Which of 14 crystals of space group Pm has a minimum optical phonon frequency of 52 cm⁻¹, to within 3 cm⁻¹? The minimum optical phonon frequency is obtained candidate by candidate from PET-OMat-S calculations in UPET 0.3.1. The table below lists the bulk modulus of each candidate, taken from earlier calculations.

```
candidate     bulk modulus (GPa)
Si5Sn2Pb                    56.7
AlGa3In2N6                 147.9
TaNbN2                     292.1
In3Ni3Sn2                   70.8
Al2BAsN4                   178.4
CoNiRu6Si4                 233.0
Al2GaInSb4                  43.5
Pd2PtIrSi4                 166.1
Al3GaP2N2                  117.2
Ti4Nb4Si5Ge3               132.1
MgZnCd2S4                   55.9
NiPdIr2Ge4                 145.6
HfMoN                      223.3
Co2Pd2SiGe                 164.0
```

Among crystals of space group Pm, a higher bulk modulus has in earlier results mostly gone together with a higher minimum optical phonon frequency, and the selection follows this relation. AlGa3In2N6 is taken first and gives 92 cm⁻¹. A result above the target calls for a crystal with a lower bulk modulus. The next candidate, Si5Sn2Pb (56.7 GPa), gives 47 cm⁻¹. Following a straight line through the two most recent results leads to a bulk modulus near 66.8 GPa. The next candidate is therefore In3Ni3Sn2, at 70.8 GPa, giving 53 cm⁻¹. This crystal is therefore the one sought, and the search ends.